Finding the pressure that gives Al (fcc) a target elastic constant C44

The goal is the pressure that brings the elastic constant C44 of Al (fcc) to 51.07 GPa, within 1.00 GPa. We calculate with PBEsol in Quantum ESPRESSO 7.5. Runs exist only at the following settings: 0, 2.5, 5 and 10 GPa.

Starting at 0 GPa, the calculation gives 39.11 GPa.

A value that is too low at the outermost setting leaves only one direction open. The search therefore tries 2.5 GPa next and obtains 45.03 GPa.

A straight line through the last two runs reaches the target at about 5.1 GPa. The nearest available setting is 5 GPa, which gives 50.86 GPa.

This value falls within the tolerance of the target, so the search ends here after three runs.

All runs mentioned above appear in the table below, from first to last.

| pressure (GPa) | C44 (GPa) |
|---|---|
| 0 | 39.11 |
| 2.5 | 45.03 |
| 5 | 50.86 |